# Reaching a set lattice parameter a in Zn2Cd4TeS5 (P3m1) by changing the pressure

The question is at which pressure the lattice parameter a of Zn2Cd4TeS5 (P3m1) reaches 4.081 Å, within 0.002 Å. We answer it with Stillinger-Weber calculations in LAMMPS 22 Jul 2025. The settings we can actually compute are 0, 0.5, 1 and 2 GPa, and no others.

Run one, at 0.5 GPa: 4.106 Å.

We are too high at the moment. We know that pressure usually shortens the lattice parameters. That points to 2 GPa, which gives 4.081 Å. The result matches 4.081 Å within the tolerance, which ends the search after two runs.